This search covers 13 crystals of space group Pmmn and targets a transverse speed of sound of 2.497 km/s within 0.100 km/s. The transverse speed of sound is calculated for each candidate in turn, with MACE-MPA-0 in MACE. For each candidate, the mean nearest-neighbour distance is already known from earlier calculations:

| candidate | mean nearest-neighbour distance (Å) |
|---|---|
| HfNbN2 | 2.231 |
| SrCo2AsP | 2.427 |
| BaSrCuO3 | 2.186 |
| SiGe2SnO8 | 1.864 |
| Cs3CuGe4 | 2.962 |
| Pb2SeS | 3.026 |
| TiSiGe2O8 | 1.846 |
| Cs3AgGe4 | 3.030 |
| ZrNbC2 | 2.275 |
| FePd3 | 2.723 |
| MgCdO2 | 2.167 |
| InAu2Sb | 2.849 |
| HfVN2 | 2.151 |

In earlier results for crystals of space group Pmmn, candidates with a larger mean nearest-neighbour distance were mostly those with a lower transverse speed of sound. This informs which one we try next.

The first candidate is InAu2Sb, with a transverse speed of sound of 1.151 km/s.

The value is too low, and SrCo2AsP, having a smaller mean nearest-neighbour distance of 2.427 Å, is therefore examined. It gives 2.486 km/s.

The search ends here, since this crystal is the one that matches 2.497 km/s.